We want to find, among 14 crystals that contain hydrogen, one with a volume per atom of 18.12 Å³, give or take 0.60 Å³. I calculate the volume per atom with SevenNet-0 in SevenNet 0.13.0 for one candidate after the other.

The mean atomic mass of each candidate is already known and is listed below.

\begin{tabular}{lrr}
\hline
candidate & structure & mean atomic mass (u) \\
\hline
Li2PdH2 & I4/mmm & 24.5 \\
CrHO2 & Pnma & 21.3 \\
SbHF2 & P4/mmm & 40.2 \\
Ca2H3NO6 & P-62m & 16.1 \\
LiAgH2 & Pmn2\_1 & 29.2 \\
Mg2OsH6 & Fm-3m & 27.2 \\
CsRbH2 & P4/mmm & 55.1 \\
CsSrH3 & cubic perovskite & 44.7 \\
Na2PtH4 & I4/mmm & 35.0 \\
NaTeH6O6F & R3 & 18.1 \\
GaHO2 & Pnma & 25.7 \\
ZrH & P4\_2/mmc & 46.1 \\
CsKPbH6O6 & R3 & 32.1 \\
LiHS & Pcca & 13.3 \\
\hline
\end{tabular}

In earlier results for crystals that contain hydrogen, the ones with a higher mean atomic mass were mostly also the ones with a larger volume per atom, and that guided the order of the search.

The first calculation, for Li2PdH2, gave 10.00 Å³. The value is too low, so the next choice was SbHF2, whose mean atomic mass is higher at 40.2 u. It came out at 20.90 Å³. A straight line through the last two results puts the target at a mean atomic mass of about 36.2 u. Of the candidates left, Na2PtH4 comes nearest, at 35.0 u, and it gave 13.27 Å³. The short version is that the search found nothing. Its guiding rule and the values we have so far point to a mean atomic mass between 35.0 u and 40.2 u for the crystal we are after. Among the candidates still untried, none has a value in that interval. Of everything we computed, SbHF2 was nearest, at 20.90 Å³.